**Screening of crystals that contain oxygen by density**

The question is which of 13 crystals that contain oxygen has a density of 7.02 g/cm³, within 0.20 g/cm³. Candidates were calculated one after another with MS2 using VASP 6.6.1.

Known values of mean atomic mass for the candidates are given in the table.

\begin{tabular}{lrr}
\hline
candidate & structure & mean atomic mass (u) \\
\hline
YScSi2O7 & C2 & 27 \\
PbZrO3 & cubic perovskite & 69 \\
SrCaZr2O6 & I-42m & 41 \\
TaNbAg2O6 & R-3 & 59 \\
YAlO3 & cubic perovskite & 33 \\
Sr3PbO & Pm-3m & 97 \\
BaNbO3 & cubic perovskite & 56 \\
BaZr2PbO6 & P4mm & 62 \\
HfGeO4 & I-4m2 & 53 \\
KLaZrTiO6 & I-4 & 41 \\
Si3SnO8 & P3m1 & 28 \\
ZrHfTi2O8 & P422 & 41 \\
K2SrTa2O7 & I4/mmm & 53 \\
\hline
\end{tabular}

Among crystals that contain oxygen, a higher mean atomic mass has been found in earlier results to go mostly with a higher density, and the choice of candidates was guided accordingly.

1. A value of 3.74 g/cm³ was obtained for the first candidate, YScSi2O7.
2. As the value fell short of the target, PbZrO3, whose mean atomic mass is higher at 69 u, was calculated next and gave 8.08 g/cm³.
3. A straight line through the last two results indicates a mean atomic mass near 59 u. Among those left, TaNbAg2O6 (59 u) is nearest and gave 7.97 g/cm³.
4. The target having been exceeded, HfGeO4 was chosen for its lower mean atomic mass of 53 u. Its calculation gave 7.09 g/cm³.

Since the result corresponds to the target of 7.02 g/cm³, this crystal was taken as the one sought.